# Finding the share of S replaced by Se that gives HfS2 (single layer) the required ionisation energy

The question is at which share of S replaced by Se the ionisation energy of HfS2 (single layer) reaches 7.225 eV, within 0.030 eV. We answer it with r2SCAN calculations in VASP. Structural relaxation was done separately, with PBEsol, ahead of the calculations reported here. Keep in mind that the calculations are available at 0, 16.7, 83.3 and 100 % and at no other settings.

Run 1 is at 16.7 % and yields 7.080 eV. Too low. One run is not enough to know which way to go, so the next run is at 100 %. It gives 6.662 eV.

That moved away from the target. We switch to the other side and run at 0 %, which gives 7.218 eV. That result is close enough to the target, and the search ends.